Finding a given Debye temperature among crystals of the Cu3Au type

The question is which of 10 crystals of the Cu3Au type has a Debye temperature of 110.49 K, within 9.00 K. The Debye temperature is calculated with PBE in GPAW, one candidate at a time.

Earlier calculations have already provided the volume per atom of every candidate, summarised in the table that follows.

| candidate | volume per atom (Å³) |
|---|---|
| MnZn3 | 13.83 |
| ScSi3 | 15.61 |
| LuTl3 | 26.62 |
| MnPt3 | 15.14 |
| FePt3 | 14.96 |
| FePd3 | 14.72 |
| MnCu3 | 12.78 |
| LuGa3 | 18.74 |
| Al3Ni | 14.24 |
| PdRu3 | 14.08 |

Among crystals of the Cu3Au type, a larger volume per atom has generally gone together with a lower Debye temperature in earlier results, which helps to decide which candidate to try. Starting with MnPt3, the calculation gives 302.81 K. As the result is too high, the search moves to a larger volume per atom and takes LuGa3 (18.74 Å³), which comes out at 264.03 K. To bring the result down, a crystal with a larger volume per atom is needed, and LuTl3, with a volume per atom of 26.62 Å³, gives 115.21 K. The result lies within the allowed deviation from the target, and this crystal ends the search.